I now ask what biaxial strain in the (001) plane brings the density of Li2InPb (Heusler) to 6.60 g/cm³, allowing a tolerance of 0.01 g/cm³. To find out, I carried out a series of PET-MAD-S 1.6 calculations in UPET. Calculations are available only at the following settings: 0, +1, +2 and +3 %.

I started the search at 0 %, where the value comes out as 6.71 g/cm³. It is known that stretching a crystal usually lowers its density. With the current value too high, this points me towards +1 %, where the result is 6.66 g/cm³.

From the last two runs, a linear estimate puts the target at roughly +2.2 %. At +2 %, the nearest available setting, the result is 6.60 g/cm³. This lies within the tolerance of the target, so I end the search here, after three runs.